At which biaxial strain in the (001) plane does the density of AlSb (zinc blende) reach 3.910 g/cm³, to within 0.009 g/cm³? Calculations with PBE+SOC in VASP are used to find out. Only the settings 0, +1.5, +3 and +4.5 % are available for calculation.

The first run, at 0 %, gives 4.080 g/cm³. So far the result is too high. Given that stretching a crystal usually lowers its density, the setting on the side indicated is +1.5 %, and it yields 4.017 g/cm³. A linear estimate from the last two runs puts the target at roughly +4.0 %. We therefore run at +4.5 %, the closest available setting, and obtain 3.906 g/cm³. That is close enough to the target to count, and the search ends here.